Finding the share of O replaced by Te that gives SrO (rock salt) the wanted lattice parameter a

Which share of O replaced by Te gives SrO (rock salt) a lattice parameter a of 5.3834 Å, within 0.1000 Å? Calculations with PBEsol in VASP settle this. The workflow accepts only 0, 25, 50, 75 and 100 % as settings, so the answer has to come from this list.

At 50 %, the first calculation yields 6.1013 Å. Since the value is too high and one point gives no direction, we add a run at 100 %, which yields 6.6149 Å.

That step takes us away from the target, so we go the other way, to 25 %, and obtain 5.7057 Å. The direction is right but the step falls short. A run at 0 % gives 5.1339 Å. Our runs at 0 % and 25 % enclose 5.3834 Å, but both miss it by more than the tolerance, and no setting lies between them. We therefore report 0 % as the closest, with 5.1339 Å. A linear estimate places 5.3834 Å at about 11 %.